**Screening crystals that contain titanium by minimum direct gap**

Which of 9 crystals that contain titanium has a minimum direct gap of 1.8 eV, within 0.1 eV? To find out, I calculated the minimum direct gap of the candidates one at a time with PBEsol in Quantum ESPRESSO 7.5.

The following table gives the formation energy of the candidates, taken from earlier calculations.

```
candidate	structure	formation energy (eV/atom)
TiTl2F6	P-3m1	-2.75
TiSiO4	P2/c	-2.90
TiSi3C4	R3m	-0.17
BaSrHfTiO6	F-43m	-3.35
HfTiO4	P2_12_12	-3.36
CaMgTi2O6	Imm2	-3.10
Ti3GeO8	Cmmm	-2.77
ZrTi2Pb3O9	Pm	-2.45
Ti2GePbO6	P4/mmm	-2.24
```

The search was guided by a trend seen in earlier results for crystals that contain titanium, namely that a higher formation energy mostly comes with a smaller minimum direct gap.

I began with ZrTi2Pb3O9, whose minimum direct gap came out as 2.2 eV.

The result being too high, the next candidate was Ti2GePbO6, which has a higher formation energy (−2.24 eV/atom). It gave 1.8 eV.

This is the crystal sought. The search took two runs in total.